The task is to find, among 10 crystals of space group R3m, one whose bulk modulus is 44.3 GPa, within 4.0 GPa. Candidates are calculated one after another with SevenNet-0 in SevenNet.

The table below lists the mean nearest-neighbour distance for each candidate, taken from earlier calculations.

| candidate | mean nearest-neighbour distance (Å) |
|---|---|
| Fe2Co2Ni | 2.4856 |
| CaTiO2F2 | 2.0821 |
| Co2CuAg | 2.4938 |
| TiMoN | 2.0530 |
| CoNi2RuSi8 | 2.3308 |
| MgZn4O5 | 2.0005 |
| In2CS | 2.2834 |
| In7Sb2P5 | 2.6088 |
| Al3Ga2As4P | 2.4484 |
| Zn4HgS5 | 2.3736 |

For crystals of space group R3m, earlier results show that the bulk modulus is mostly lower where the mean nearest-neighbour distance is larger. We let this guide the search.

For TiMoN, the first crystal calculated, the bulk modulus is 260.6 GPa.

That result is too high, so a crystal with a larger mean nearest-neighbour distance comes next: In7Sb2P5, whose mean nearest-neighbour distance is 2.6088 Å. It gives 43.6 GPa.

This is the crystal we were looking for, so the search ends here.